The aim is to find the biaxial strain in the (001) plane at which Si2Ge2Sn (Cm) has a minimum direct gap of 0.521 eV, within 0.006 eV. The minimum direct gap is calculated with PBEsol in SIESTA 5.4.2. The available settings are limited to 0, +0.5, +1 and +1.5 %.

At +0.5 %, the first run yields 0.486 eV.
The result is too low. With only one point the direction is unknown, so the next run is at 0 %, giving 0.524 eV.
This meets the target of 0.521 eV within the tolerance, and no further runs are needed.